Among 12 crystals of two elements, one with a heat capacity at 300 K of 25.0 J/(K·mol of atoms) is wanted. Results within 0.2 J/(K·mol of atoms) count as a match. The heat capacity at 300 K comes from PET-OMAD-S calculations in UPET, done for one candidate after another. For each candidate, the volume per atom is already known from earlier work. The table shows these values.

```
candidate   structure  volume per atom (Å³)
V3Si            Pm-3n                12.517
CrW3            Fm-3m                14.704
TiO2           P2_1/c                 9.533
LiAl3      Cu3Au type                15.992
ZrRu        CsCl type                16.841
Y2O3            P-3m1                13.234
LaBi3      Cu3Au type                30.546
BaO         NiAs type                20.148
Si3Ge           P-3m1                20.593
SiGe2        I4_1/amd                21.694
BaSi2          P4_332                24.785
MgTl        CsCl type                23.530
```

The choice of candidate follows earlier results. For crystals of two elements, the volume per atom and the heat capacity at 300 K mostly rise together.

For the first run, I chose SiGe2. Its calculated heat capacity at 300 K is 22.2 J/(K·mol of atoms). The value lies below the target. A crystal with a larger volume per atom is therefore next. This is LaBi3, at 30.546 Å³. The result is 26.3 J/(K·mol of atoms). The value lies above the target. A crystal with a smaller volume per atom is therefore next. This is BaSi2, at 24.785 Å³. The result is 23.2 J/(K·mol of atoms). After three runs, no matching crystal was found. The search rule and the earlier results set the expected volume per atom between 24.785 Å³ and 30.546 Å³. However, no untried candidate has a volume per atom in this interval. The nearest result belongs to LaBi3, with a value of 26.3 J/(K·mol of atoms).